Finding the isotropic strain that gives Ru (hcp) a chosen shortest interatomic distance

To find the isotropic strain for which the shortest interatomic distance of Ru (hcp) is 2.666 Å (within 0.005 Å), I ran a series of LDA calculations in the unnamed plane-wave code. Only -3, -2.5, -1.5, -1, -0.5, 0, +0.5, +1, +1.5, +2 and +2.5 % can be used as settings.

At 0 %, the first calculation yields 2.616 Å. I found the value to be too low. As stretching the lattice lengthens the bonds, the next setting to try was +1.5 %, and it gave 2.656 Å. Drawing a straight line through the two most recent results puts the target at roughly +1.87 %. The nearest setting I can use is +2 %. It gives 2.669 Å. That is close enough to the target of 2.666 Å, and no further runs were needed.